## Determination of the biaxial strain in the (11-20) plane at which GaN (wurtzite) attains a specified volume per atom

The aim is a volume per atom of 11.49 Å³ (tolerance 0.03 Å³) for GaN (wurtzite), to be reached by adjusting the biaxial strain in the (11-20) plane. All runs are carried out with SevenNet 0.13.0 at the SevenNet-l3i5 level. Calculations are available only at the settings -3.6, -2.4, -1.2 and 0 %.

The search is begun at −3.6 %, where 11.22 Å³ is found. The current value being too low, the next setting is taken on the side indicated by the fact that stretching a crystal usually gives it more volume. At −2.4 %, 11.38 Å³ is found. The last two runs, joined by a straight line, put the target at roughly −1.6 %. The run is made at −1.2 %, the nearest available setting, and gives 11.55 Å³. No available setting gives a result within the tolerance. The target of 11.49 Å³ lies between the results for −2.4 % and −1.2 %, which are neighbouring settings, but neither result is close enough. The closest is obtained at −1.2 %, with 11.55 Å³. A straight line between the two results reaches the target at about −1.6 %.